Searching crystals of four elements for a wanted band gap

We looked for a crystal with a band gap of 3.78 eV, give or take 0.10 eV, among 15 crystals of four elements. Candidates were calculated one by one with LDA in Quantum ESPRESSO. The crystal structures were relaxed with PBEsol before these calculations. The mean atomic mass is already known for every candidate and is listed below.

```
candidate    structure  mean atomic mass (u)
Fe5Co2PdPt2     P4/mmm                  89.4
NaSbTeSe           R3m                  87.8
Al2GaInN4        I-42m                  36.8
Na2AlGaO4         C2/m                  25.8
ZnCdTeSe          P3m1                  96.1
ZrAl2PbO6       P4/mmm                  44.8
BaTiB2O6           R-3                  30.3
In4B2Sb3P3        P3m1                  78.3
CsTi2PC           P4mm                  54.3
BaSrBrN            R3m                  79.7
ScAl2InO6           R3                  31.0
ZrNb2RuN4        P-6m2                  54.3
Ni2PdRuGe4          Pm                  76.9
CaPb2SbP          P3m1                 121.4
SrAgSF          P4/nmm                  61.6
```

Earlier results for crystals of four elements show that those with a higher mean atomic mass mostly have a smaller band gap. This helps decide which candidate to try next. The first candidate is ZrNb2RuN4, with a band gap of 0.00 eV. The result is below the target, so the next candidate should have a lower mean atomic mass. Na2AlGaO4, with 25.8 u, comes out at 3.77 eV. This is the crystal the search was after, found after two runs.